Screening of crystals that contain sulfur for a chosen density

Goal: a density of 6.4 g/cm³ (tolerance 0.2 g/cm³) among 8 crystals that contain sulfur. Method: r2SCAN in VASP, one candidate per run. I list the candidates with their mean atomic mass, which was available before the search.

| candidate | mean atomic mass (u) |
|---|---|
| SiS2 (P2_1/c) | 30.7 |
| GaS (P6_3/mmc) | 50.9 |
| Y2CoS4 (spinel) | 52.1 |
| CaS (rock salt) | 36.1 |
| MoS2 (P-3m1) | 53.4 |
| ZrSF6 (Fm-3m) | 29.7 |
| HfSeS (P3m1) | 96.5 |
| PbS (Cmc2_1) | 119.6 |

Earlier results for crystals that contain sulfur show that those with a higher mean atomic mass mostly have a higher density. I use this to guide the choice. Starting candidate: PbS, result 7.2 g/cm³. The result is above the target. Next came HfSeS, with a lower mean atomic mass of 96.5 u, which gave 6.4 g/cm³. This crystal is the one I was looking for.